Calculations with r2SCAN in VASP are used to find the pressure at which Be4Te3Se (P-4m2) has a lattice parameter a of 3.85 Å, within 0.01 Å. Calculations can be carried out at 0, 2, 4 and 6 GPa and at no other settings.

A first run is made at 0 GPa and gives 3.93 Å. Because pressure usually shortens the lattice parameters, and the value so far is too high, the search was moved to 2 GPa. A value of 3.89 Å was found. From a straight line through the two most recent results, the target is expected near 4.0 GPa. At 4 GPa, the closest available setting, 3.85 Å is obtained. The target of 3.85 Å is thereby met within the tolerance. No further runs are needed.